Selecting a crystal from crystals of space group C2/m that contain nitrogen by its effective hole mass

Which of 9 crystals of space group C2/m that contain nitrogen has an effective hole mass of 0.62 mₑ, within 0.01 mₑ? To answer this, the effective hole mass was calculated one candidate at a time using r2SCAN in the unnamed plane-wave code. All calculations were done on structures that had previously been relaxed with PBEsol. The following table summarises the band gap of each candidate as known from earlier calculations.

```
candidate   band gap (eV)
Sc2Al3GaN6          2.177
Sc3InN4             1.367
Sc3Al2InN6          1.253
ScInN2              1.881
Sc4InN5             1.110
Sc3Al2BN6           0.492
YSc3Al2N6           0.872
Sc3GaN4             0.970
Sc3Al2N5            0.988
```

Among crystals of space group C2/m that contain nitrogen, previous results suggest that when the band gap is larger, the effective hole mass is mostly larger too, so this relation was used to select candidates. The search begins with Sc3Al2N5, for which the calculation gives 0.44 mₑ. This is too low, so the next candidate should have a larger band gap: ScInN2, with a band gap of 1.881 eV, which gives 0.61 mₑ. This is close enough to the target of 0.62 mₑ, so this crystal is the one that was sought, found after two runs.